Among 9 crystals of two elements, one with a maximum atomic spin moment of 1.937 μB, within 0.060 μB, was searched for by calculating candidates one by one with WC in FLEUR. Structural relaxation had been carried out beforehand with LDA. Values of the density of states near the Fermi level from earlier calculations are available for all candidates and are collected in the table below.

```
candidate    structure  DOS within 0.2 eV of the Fermi level (states/eV per atom)
Fe3Rh             R-3m                                                      0.925
Fe2Ni           I4/mmm                                                      0.837
PtRu7           P4/mmm                                                      1.991
GdRu2      cubic Laves                                                      1.013
TmZn         CsCl type                                                      3.562
Fe3Pd             R-3m                                                      0.772
MnRh            P4/mmm                                                      1.003
Fe7Ni             C2/m                                                      1.083
MnFe3             R-3m                                                      1.171
```

Earlier results for crystals of two elements show that those with a higher density of states near the Fermi level mostly have a smaller maximum atomic spin moment, and this trend guided the choice of candidates. Starting with PtRu7, we obtain a maximum atomic spin moment of 0.001 μB. Next, GdRu2 was chosen for its lower density of states near the Fermi level of 1.013 states/eV per atom, since the previous value was too low. It yields 6.974 μB. Next, MnFe3 was chosen for its higher density of states near the Fermi level of 1.171 states/eV per atom, since the previous value was too high. It yields 1.922 μB. Since its value matches the target of 1.937 μB within the tolerance, this crystal is the one that was looked for.